Determination of the biaxial strain in the (001) plane at which Zr3W3C5 (Cm) attains a target density

The aim was to find the biaxial strain in the (001) plane for which the density of Zr3W3C5 (Cm) equals 10.927 g/cm³ to within 0.030 g/cm³. To this end, r2SCAN calculations were run with VASP. No runs can be carried out except at -2, -1, 0, +1 and +2 %.

At 0 %, a value of 10.646 g/cm³ was obtained in the first run. So far the result is too low. It is known that stretching a crystal usually lowers its density. Accordingly, −2 % is chosen as the next setting, and 10.932 g/cm³ is obtained. The tolerance is met, and the search is concluded with two runs in total. The setting at which exactly 10.927 g/cm³ would be obtained is estimated by interpolation at about −1.97 %.